To find which of 11 crystals of three elements reaches a band gap of 1.79 eV to within 0.09 eV, candidates were calculated in turn using PBE+D3 as implemented in SIESTA 5.4.2. Before the calculations, the structures were relaxed with PBE. The table below gives the known mean atomic mass of every candidate.

| candidate | structure | mean atomic mass (u) |
|---|---|---|
| Ga5Sb2As3 | C2 | 81.69 |
| ZnGeN2 | Pna2_1 | 41.51 |
| ZnCd2Te3 | I-4m2 | 112.17 |
| NaGeN | P6_3mc | 36.54 |
| Ga3As2P | Cm | 65.00 |
| Al3As2P | P3m1 | 43.63 |
| In2Si2O7 | C2/m | 36.16 |
| GeSnO4 | I4_1md | 42.56 |
| ZnSiS3 | R3c | 37.93 |
| Si2GeN4 | P2_1/m | 26.40 |
| AlInAs2 | R3m | 72.91 |

In earlier results for crystals of three elements, the band gap mostly falls as the mean atomic mass rises, and this relation guided which candidate came next. For Si2GeN4, the first crystal calculated, the band gap is 3.54 eV. As the value is above the target, AlInAs2 is chosen next for its higher mean atomic mass of 72.91 u, and it gives 0.49 eV. A linear estimate from the two latest results places the target near a mean atomic mass of 53.09 u. The nearest remaining crystal is Al3As2P (43.63 u), which yields 1.44 eV. A straight line through the last two results puts the target at a mean atomic mass of about 32.84 u. Of the remaining candidates, In2Si2O7 comes closest with 36.16 u, and it gives 2.57 eV. The straight line connecting the two most recent results reaches the target at a mean atomic mass of about 41.32 u, so ZnGeN2, with 41.51 u, is calculated next. It gives 1.84 eV. After five runs, ZnGeN2 gives 1.84 eV, which satisfies the target.